# Screening crystals with the wurtzite structure for a given effective hole mass

Among 10 crystals with the wurtzite structure, one with an effective hole mass of 0.488 mₑ, within 0.030 mₑ, is sought. Calculations use LDA in Quantum ESPRESSO 7.5, for one candidate at a time.

Earlier calculations give the band gap of each candidate. The table lists these values.

| candidate | band gap (eV) |
|---|---|
| AlSb | 0.98 |
| BN | 4.99 |
| MgO | 3.51 |
| MgSe | 2.54 |
| GaN | 2.12 |
| ZnSe | 1.29 |
| MgTe | 2.43 |
| CdSe | 0.42 |
| ZnO | 0.80 |
| BeO | 8.07 |

Earlier results for crystals with the wurtzite structure show that those with a larger band gap mostly have a larger effective hole mass. This guides the choice of candidate. ZnSe is calculated first. It gives 0.250 mₑ. The value falls short of the target. A larger band gap is called for. MgSe has 2.54 eV and gives 0.471 mₑ. This is the crystal that was looked for. The search took two runs.